Finding a target formation energy among crystals of space group I-4m2

The question is which of these 13 crystals of space group I-4m2 has a formation energy of -1.53 eV/atom, within 0.09 eV/atom. The formation energy is calculated with PBEsol in the unnamed plane-wave code, one candidate at a time. The volume per atom of each candidate is already known from earlier calculations:

```json
[
  {"candidate": "PrGa3Pt", "volume per atom (Å³)": 18.445},
  {"candidate": "RbLiCuBr4", "volume per atom (Å³)": 34.087},
  {"candidate": "Li2YInO4", "volume per atom (Å³)": 11.559},
  {"candidate": "ZrPtRuSi2", "volume per atom (Å³)": 15.361},
  {"candidate": "SiGe", "volume per atom (Å³)": 16.618},
  {"candidate": "AlCoCuIr", "volume per atom (Å³)": 12.379},
  {"candidate": "ZrHfNb2N4", "volume per atom (Å³)": 11.038},
  {"candidate": "MgZn2Hg2Te5", "volume per atom (Å³)": 31.555},
  {"candidate": "In2AuBiSe2", "volume per atom (Å³)": 30.474},
  {"candidate": "CaCoNiGe2", "volume per atom (Å³)": 15.866},
  {"candidate": "ZnCd4Te4Se", "volume per atom (Å³)": 31.619},
  {"candidate": "TiSnO4", "volume per atom (Å³)": 12.653},
  {"candidate": "Hf2SiGeO8", "volume per atom (Å³)": 11.191}
]
```

Earlier results for crystals of space group I-4m2 show that those with a larger volume per atom mostly have a higher formation energy. That guides the choice of the next candidate.

The search begins with AlCoCuIr, which gives -0.19 eV/atom. That is too high, so the next pick has a smaller volume per atom: ZrHfNb2N4, with 11.038 Å³. It gives -1.53 eV/atom. That is within the tolerance, so this crystal is the one being looked for.